We searched for the pressure that brought the lattice parameter a of Ta2NbCo9 (P4/mmm) to 3.6293 Å, within 0.0030 Å, using MACE-MPA-0 calculations in MACE. Calculations were possible only at 0, 5, 10 and 15 GPa, so the search was restricted to these settings.

A first run was made at 0 GPa. It gave 3.6521 Å.

Because pressure usually shortens the lattice parameters, a value that was too high pointed towards 5 GPa. The run at 5 GPa gave 3.6273 Å. That result was close enough to 3.6293 Å, so the search stopped after two runs.